The aim is to find the biaxial strain in the (001) plane at which the mean nearest-neighbour distance of LaSb (rock salt) equals 3.1254 Å, within a tolerance of 0.0050 Å. The calculations use PBEsol in GPAW. The set of settings at which calculations were possible is limited to -3, -2, -1 and 0 %.

A first run is made at -2 %, giving 3.1597 Å. Given that the present result is too high, and given that stretching a crystal usually moves its atoms apart, the appropriate next setting is -3 %. It gives 3.1274 Å. The result is therefore within the tolerance, and the search concludes.